We want a band gap of 2.5 eV for GaCuO2 (R-3m), within 0.1 eV. The setting to change is the share of Ga replaced by Al. All runs are r2SCANh calculations in VASP 6.6.1. The structures used here come from an earlier relaxation with PBEsol. The choice is limited to 0, 33.3, 66.7 and 100 %. A run at a setting in between is not possible.

The first setting is 100 %. It gives 3.2 eV.

The first run already sat at an end of the range and came out too high. So the search can only move in one direction. We try 33.3 % next. It gives 2.5 eV.

It is within the tolerance. So two runs were enough to reach the target.